Tuning the minimum direct gap of MgZn2CdS4 (Cm) by thickness of a film with (010) faces

Search for the thickness of a film with (010) faces that brings the minimum direct gap of MgZn2CdS4 (Cm) to 2.97 eV, within 0.04 eV. The values are calculated with LDA in GPAW 26.7.0. Before these calculations, the structures were relaxed with r2SCAN. Runs can be made only at 3.9, 5.9, 7.8 and 9.8 Å. Settings in between cannot be run.

Start at 9.8 Å. Result: 2.25 eV.
A value that is too low at an end setting leaves one direction open. The search takes that direction. 7.8 Å gives 2.37 eV.
Right direction, too short a step. So 3.9 Å is next. Result: 2.99 eV.
That meets the tolerance, and the search stops after three runs.